Among 11 crystals that contain tungsten, the crystal with a maximum zone-centre phonon frequency without LO shift of 353 cm⁻¹, within 20 cm⁻¹, was searched for by calculating candidates individually with PBE in CP2K.

For reference, the previously calculated volume per atom of each candidate is given in the table.

```
candidate,structure,volume per atom (Å³)
TiW,CsCl type,16.02
WGe,WC type,16.19
Al3W,I4/mmm,15.24
AlWN2,P-3m1,9.32
TiTaAlW,F-43m,16.42
WSiGe,I4mm,14.57
TaWGe2,P4/mmm,17.65
W2MoN3,P-6m2,10.26
WO3,P-42_1m,14.11
WO2,rutile,11.13
PtIrWMo,Pmm2,15.22
```

Among crystals that contain tungsten, earlier results show that a larger volume per atom generally goes with a lower maximum zone-centre phonon frequency without LO shift. This trend guided the choice of candidates.

1. The search started with W2MoN3, yielding 489 cm⁻¹.
2. Since the value was too high, WO2 was calculated next, its volume per atom of 11.13 Å³ being larger. The result was 700 cm⁻¹.
3. The result for WO2 moved away from the target, contrary to the rule of thumb, which indicates that the volume per atom is not the only factor. The search was nevertheless continued. With the result above the target, the search moved to WSiGe, whose volume per atom is larger at 14.57 Å³, and obtained 361 cm⁻¹.

This crystal thus satisfies the target of 353 cm⁻¹ and concludes the search.